Goal: find among 14 crystals that contain manganese a crystal whose bulk modulus is 192 GPa, within 4 GPa. Each candidate was calculated separately with SevenNet-l3i5 in SevenNet. The volume per atom of each candidate was already known from earlier calculations and is listed below.

```
candidate     structure  volume per atom (Å³)
Mn3Fe3Ge2          R-3m                  11.8
Ti2MnFe          P4/mmm                  13.1
Hf2MnCo            I4mm                  15.7
MnFe5Co              Cm                  11.4
MnFe2Ni2Pd           Cm                  12.5
MnFeNi9Pt          Amm2                  11.3
MnCoNiPt           Pmm2                  12.7
Mn3CoNiPt          P4mm                  13.2
MnFe2Ni5Pt4        Pmmm                  13.0
TaMnAlIr          F-43m                  14.5
MnW3B8               Pm                   9.0
MnAu3        Cu3Au type                  16.8
Mn2FeSn            Ama2                  14.0
La2MnCoGe2        P-4m2                  21.2
```

Earlier results had shown that, for crystals that contain manganese, the volume per atom and bulk modulus mostly move in opposite directions, a larger volume per atom going with a lower bulk modulus. This informed the choice.

1. For MnFeNi9Pt, the first candidate, the result was 201 GPa.
2. Too high. The next candidate, Mn3Fe3Ge2, had a larger volume per atom of 11.8 Å³ and came out at 192 GPa.

The result was within the tolerance, and the search ended with this crystal.